We want the biaxial strain in the (100) plane that brings the mean nearest-neighbour distance of AlGaIn2N4 (Cm) to 2.002 Å, with a tolerance of 0.001 Å. To find it, we run calculations with PET-OMat-S in UPET at several settings. Only the settings -1, -0.5, 0, +0.5 and +1 % are open to us, so we work with these.

At 0 %, the first calculation gives 1.993 Å. So far the result is too low. Here it helps that stretching a crystal usually moves its atoms apart. Following that, we move to +0.5 %, which gives 1.998 Å.

Drawing a straight line through the last two points, we expect the target near +0.90 %. We run the closest setting, +1 %, and get 2.002 Å. The result falls within the tolerance, so the search is finished after three runs.